Using the biaxial strain in the (001) plane to reach a given in-plane stress for IrO2 (rutile)

For IrO2 (rutile), which biaxial strain in the (001) plane gives an in-plane stress of 10.0 GPa, to within 1.0 GPa? Calculations with PBEsol, run in VASP, will tell us. Calculations are possible at -2.4, -1.2, +1.2 and +2.4 %, but not at any setting in between.

Starting at +1.2 %, we obtain 5.3 GPa. Our value is too low. It is known that more stretching needs more tensile stress, so the search continues with +2.4 %. This gives 10.1 GPa. This result is close enough to the target, so no further runs are needed. By interpolation between the runs, the setting for exactly 10.0 GPa is about +2.38 %.